We want to find the pressure at which HfN (rock salt) has a volume per atom of 10.90 Å³, give or take 0.02 Å³. To find it, we run PBEsol calculations in VASP. The available settings are limited to 0, 3, 6 and 12 GPa.

Starting at 0 GPa, the result is 11.32 Å³. Our current value is too high, and pressure lowers the volume per atom. The search therefore moves to 6 GPa, which gives 11.10 Å³. Drawing a straight line through the last two results, we expect the target near 11.5 GPa. We take the closest available setting, 12 GPa, and get 10.90 Å³. That is within the tolerance, so the search ends here.